### The strain along [0001] under uniaxial stress at which In2Pt3 (P6_3/mmc) reaches a target density

We determine the strain along [0001] under uniaxial stress at which In2Pt3 (P6_3/mmc) has a density of 14.811 g/cm³. The tolerance is 0.010 g/cm³. Calculations use PBEsol as implemented in VASP. Calculations are available only at -2.25, -1.5, -0.75 and 0 %.

We begin with 0 %, which gives 14.607 g/cm³. The current result is too low. It is known that stretching a crystal usually lowers its density. This points to -1.5 %, which yields 14.747 g/cm³.

A straight line through the last two runs reaches the target near -2.19 %. The nearest available setting is -2.25 %. It gives 14.816 g/cm³. It matches 14.811 g/cm³ within the tolerance. The search ends after three runs.

The table below gives every run in chronological order.

| strain (%) | density (g/cm³) |
|---|---|
| 0 | 14.607 |
| -1.5 | 14.747 |
| -2.25 | 14.816 |